## Finding a crystal with a given effective hole mass among crystals that contain tin

The question here is which of 8 crystals that contain tin has an effective hole mass of 0.632 mₑ, within 0.040 mₑ. The effective hole mass is calculated with r2SCAN in VASP, one candidate at a time.

The band gap of each candidate is known from earlier calculations and is listed below.

```
candidate	structure	band gap (eV)
CsSnI2Cl	P4/mmm	0.47
ZrSnPb2O6	R3m	3.48
Al2SnPbO6	R3	1.74
Sr2Sn	Pnma	0.51
SiSn3Se7S	P1	1.97
HfSnS4	I-4	1.92
BaSrSn	half-Heusler	0.52
Li2SnTe3	Cm	0.35
```

The choice is guided by what earlier results show for crystals that contain tin: where the band gap is larger, the effective hole mass is mostly larger as well. For the first candidate, CsSnI2Cl, the effective hole mass comes out as 0.053 mₑ. Since the value falls short of the target, Al2SnPbO6 was taken next because of its larger band gap of 1.74 eV. The result is 1.825 mₑ. A straight line through the last two results puts the target at a band gap of about 0.88 eV. Of the remaining candidates, BaSrSn comes nearest (0.52 eV), and it gives 0.596 mₑ. This is the crystal we were looking for, and the search ends here.